The band gap of crystals that contain scandium: selecting a candidate with a desired value

The aim here is to identify, among 11 crystals that contain scandium, a crystal whose band gap equals 1.1 eV within 0.1 eV. Candidates are calculated one after another with PBE in VASP 6.6.1. The table below lists the mean nearest-neighbour distance of each candidate, taken from earlier calculations.

| candidate | mean nearest-neighbour distance (Å) |
|---|---|
| ScAlAs2 (I4_1/amd) | 2.6162 |
| ScAuGe (half-Heusler) | 2.7211 |
| Sc3InB (Pm-3m) | 2.5397 |
| YScAlN3 (Pm) | 2.1529 |
| Sc4GeSnTe8 (C222) | 2.9121 |
| YScGaN3 (Pm) | 2.1816 |
| Ca2ScNbO6 (I4/m) | 2.0939 |
| ScAuHg2 (Heusler) | 2.9820 |
| BaSc2B2O7 (R32) | 1.6297 |
| Cs2ScCuI6 (Fm-3m) | 3.1620 |
| YScBN3 (Pm) | 1.8222 |

Among crystals that contain scandium, a larger mean nearest-neighbour distance has in earlier results mostly gone together with a smaller band gap. The search draws on this tendency.

The first candidate is ScAuGe, for which the band gap comes out as 0.3 eV.

The result lies below the target. A candidate with a smaller mean nearest-neighbour distance is therefore selected, namely Sc3InB, at 2.5397 Å, and its calculation yields 0.0 eV.

For Sc3InB, the value departs from the target rather than approaching it. This shows that the mean nearest-neighbour distance is not all that matters, and further candidates are considered. To raise the result, the search moves to a smaller mean nearest-neighbour distance, selecting YScGaN3 (2.1816 Å). The value obtained is 1.1 eV.

This crystal is therefore the one sought, and the search ends.